Using PET-OMat-S in UPET, the minimum optical phonon frequency is calculated for one candidate after another, in order to find which of 15 crystals with the half-Heusler structure reaches 251.7 cm⁻¹ within 6.0 cm⁻¹.

The table below lists the bulk modulus of each candidate, as obtained in earlier calculations.

<table>
<tr><th>candidate</th><th>bulk modulus (GPa)</th></tr>
<tr><td>ZrCoAs</td><td>133.04</td></tr>
<tr><td>LiMgSn</td><td>43.35</td></tr>
<tr><td>TiGaAu</td><td>116.42</td></tr>
<tr><td>VFeSi</td><td>175.51</td></tr>
<tr><td>NiCuPt</td><td>149.06</td></tr>
<tr><td>LuPtBi</td><td>94.91</td></tr>
<tr><td>MnPtAs</td><td>113.28</td></tr>
<tr><td>MgAuSb</td><td>62.15</td></tr>
<tr><td>TmNiAs</td><td>109.28</td></tr>
<tr><td>VFeBi</td><td>144.12</td></tr>
<tr><td>ZrCoP</td><td>170.02</td></tr>
<tr><td>TaGaPt</td><td>166.19</td></tr>
<tr><td>NaZnP</td><td>46.58</td></tr>
<tr><td>TiPdGe</td><td>134.96</td></tr>
<tr><td>FeNiSb</td><td>113.07</td></tr>
</table>

Since earlier results for crystals with the half-Heusler structure show that a higher bulk modulus mostly accompanies a higher minimum optical phonon frequency, this relation serves as a guide in choosing among the candidates. The first candidate is MgAuSb, whose minimum optical phonon frequency comes out as 107.9 cm⁻¹. The value is too low. Taking VFeSi next, whose bulk modulus is 175.51 GPa and thus higher, gives 252.6 cm⁻¹. This crystal is therefore the one sought, and the search ends.